Search over pressure for a given minimum optical phonon frequency of CdH6C2 (P2_1/c)

The question addressed here is at which pressure the minimum optical phonon frequency of CdH6C2 (P2_1/c) comes to 40.02 cm⁻¹, allowing a deviation of 0.50 cm⁻¹. Calculations with r2SCAN+D3(BJ), run in the unnamed plane-wave code, are used to answer it. Runs can be carried out at 0, 2, 4 and 6 GPa and at no other settings.

Starting at 0 GPa, the value obtained is 24.24 cm⁻¹. The search began at one end of the settings, where the result turned out too low. Only one direction was left open after that, and the following run, at 2 GPa, gave 35.36 cm⁻¹. Moving in the same direction as before, since the previous step fell short, the next run at 4 GPa yields 38.59 cm⁻¹. The last step went in the right direction but not far enough, so the next run is made further on, at 6 GPa, and gives 39.85 cm⁻¹. With this the search was complete, since the result is within the tolerance.